# Finding the biaxial strain in the (11-20) plane that gives Mg3HgSe2S2 (P3m1) a chosen volume per atom

The task here is to find the biaxial strain in the (11-20) plane that brings the volume per atom of Mg3HgSe2S2 (P3m1) to 25.48 Å³, with a tolerance of 0.04 Å³. The answer comes from calculations with MACE-MPA-0 using MACE 0.3.16. Calculations are available only at the following settings: -3, -2, -1 and 0 %.

Our starting point is 0 %, which gives 26.19 Å³. The value so far is too high. Since stretching a crystal usually gives it more volume, the next setting should lie on the side this indicates, so we try −1 %. It gives 25.93 Å³. Taking the last two runs and joining them with a straight line, we expect the target at roughly −2.7 %. The closest available setting, −3 %, gives 25.46 Å³. That is close enough to 25.48 Å³, and the search stops after three runs.